### Adjusting the thickness of a film with (110) faces to reach a required electron affinity of Li2O (antifluorite)

The question is at which thickness of a film with (110) faces the electron affinity of Li2O (antifluorite) reaches 1.454 eV, within 0.004 eV. This is answered by calculations with PBE in Quantum ESPRESSO. It should be kept in mind that calculations are possible at 4.9, 8.2, 11.5 and 14.7 Å and at no other settings.

At 4.9 Å, a value of 1.751 eV is obtained. A result that is too high at the edge of the range leaves only one direction open. Accordingly, 8.2 Å was chosen next, giving 1.512 eV. Moving in the same direction, a run at 14.7 Å was made, since the last step did not go far enough. It yields 1.452 eV. This falls within the tolerance, so the search is complete after three runs.

All runs described above are listed below in the order in which they were carried out.

| thickness (Å) | electron affinity (eV) |
|---|---|
| 4.9 | 1.751 |
| 8.2 | 1.512 |
| 14.7 | 1.452 |